Which of 10 films with (110) faces that contain rubidium has a surface energy of 0.09 J/m², within 0.01 J/m²? Candidates are calculated one by one, using PBEsol in VASP.

Values of mean nearest-neighbour distance from earlier calculations are available for all candidates and are given here.

```
candidate       crystal structure    film  mean nearest-neighbour distance (Å)
Rb3I2Br(110)               P4/mmm  12.1 Å                                 3.58
RbK2Cl3(110)               I4/mmm   6.3 Å                                 3.11
CsRbPt3S4(110)               Fmm2   5.5 Å                                 2.49
Rb2NiF6(110)                Fm-3m   5.9 Å                                 2.02
RbCl(110)               CsCl type  16.5 Å                                 3.34
RbKIBr(110)                P4/mmm  10.4 Å                                 3.42
CsRb3(110)                  Fm-3m   8.0 Å                                 4.76
RbInS2(110)                 I-42d   5.2 Å                                 2.67
Rb2SiF6(110)                Fm-3m   5.9 Å                                 1.96
RbBr(110)               rock salt   4.8 Å                                 3.25
```

For films with (110) faces that contain rubidium, previous results indicate that the surface energy is mostly lower where the mean nearest-neighbour distance is larger. The choice of the next candidate follows this trend.

1. Starting with RbK2Cl3(110), the surface energy comes out at 0.12 J/m².
2. Since the value is too high, the search moves to a larger mean nearest-neighbour distance and takes RbBr(110) (3.25 Å), which yields 0.19 J/m².
3. The result for RbBr(110) does not follow the trend with mean nearest-neighbour distance, so the mean nearest-neighbour distance is clearly not all that counts. Since the value is too high, the search moves to a larger mean nearest-neighbour distance and takes Rb3I2Br(110) (3.58 Å), which yields 0.14 J/m².
4. Being too high, this points towards a larger mean nearest-neighbour distance. The candidate CsRb3(110), with a mean nearest-neighbour distance of 4.76 Å, gives 0.09 J/m².

That identifies the crystal sought. The search is complete after four runs.